Reaching a chosen maximum zone-centre phonon frequency without LO shift in Ba2BiSbO6 (R-3) by adjusting the biaxial strain in the (10-10) plane

For Ba2BiSbO6 (R-3), the biaxial strain in the (10-10) plane giving a maximum zone-centre phonon frequency without LO shift of 672.60 cm⁻¹ within 2.00 cm⁻¹ is sought through MACE-MPA-0 calculations in MACE 0.3.16. Runs are available at -1.6, -0.8, 0, +0.8 and +1.6 % and at no intermediate values.

A first calculation at 0 % returns 665.31 cm⁻¹. This is too low, and one run does not indicate the direction, so a second run at -0.8 % follows. It gives 672.44 cm⁻¹. The result agrees with the target of 672.60 cm⁻¹ within the tolerance, and the search is complete.